We want the biaxial strain in the (010) plane at which TiVGa5 (Pmc2_1) has a volume per atom of 15.711 Å³, to within 0.040 Å³. To find it we run r2SCAN in VASP 6.6.1 at several settings. Calculations can be done at -1, 0, +1 and +2 %, and at no other setting.

We start at +2 % and get 16.207 Å³.
The value so far is too high. Since stretching a crystal usually gives it more volume, the next setting to try is +1 %, which gives 15.967 Å³.
A linear estimate from the last two runs points to about -0.1 %. We run at the closest available setting, 0 %, and get 15.728 Å³.
That is within the tolerance, so the search ends here.